A search among crystals that contain tellurium for a prescribed effective electron mass

The target is an effective electron mass of 0.43 mₑ, within 0.03 mₑ, among 14 crystals that contain tellurium. The effective electron mass is obtained for one candidate at a time from GLLB-SC calculations in GPAW 26.7.0. Prior to these calculations, all structures were relaxed with r2SCAN. The band gap of each candidate is known from earlier calculations and is listed below.

```
candidate      structure  band gap (eV)
Zn4TeSeS2           P3m1            0.8
MgZnCd2Hg2Te6         C2            1.0
MgZnCd2Te4            Cm            2.0
Zr2TeS3               C2            2.5
CdPbTe2             P3m1            1.6
Cs2TeCl6           Fm-3m            4.2
HgTe              P3_121            1.2
Zn2CdHgTe4            Cm            0.8
Cd4TeSe2S             Cm            1.0
Zn5HgTe6            P3m1            0.9
Zn4TeSe3           P-43m            1.9
Cd3TeSe2          Cmc2_1            0.8
Cd6Te3Se2S          P3m1            0.7
Ga2TeSeS              Cc            3.1
```

For crystals that contain tellurium, earlier results indicate that the effective electron mass is mostly larger where the band gap is larger. The choice of the next candidate follows this. The first crystal calculated is Zn4TeSe3, with the result 0.11 mₑ. As the value falls short of the target, the next candidate is chosen with a larger band gap. This is Ga2TeSeS (3.1 eV), which yields 0.42 mₑ. The result matches the target of 0.43 mₑ, so this is the crystal that was looked for.